**Progress on adjusting pressure to bring the lattice parameter c of Na2AlBC2 (P-6m2) to a target value**

We want to find the pressure at which the lattice parameter c of Na2AlBC2 (P-6m2) comes to 8.57 Å, to within 0.03 Å, using RPBE calculations in VASP 6.6.1. The available settings are 0, 2, 4 and 6 GPa, and any answer must come from this list.

At 0 GPa, the starting point, the result is 8.94 Å.

Our current value was too high. Physics helps here: pressure usually shortens the lattice parameters. That fixes the side of the next setting, 2 GPa, and the run there gave 8.79 Å.

A linear estimate from the two most recent runs gives about 4.9 GPa. The nearest available setting is 4 GPa, which yields 8.65 Å.

From a linear estimate through the last two points, the target lies near 5.1 GPa. We ran the closest available setting, 6 GPa, and obtained 8.52 Å.

We stopped here with no setting inside the tolerance. The results for 4 GPa and 6 GPa, two neighbouring settings, lie on either side of 8.57 Å. The closest is 6 GPa with 8.52 Å, and a straight line between the two points reaches the target near 5.2 GPa.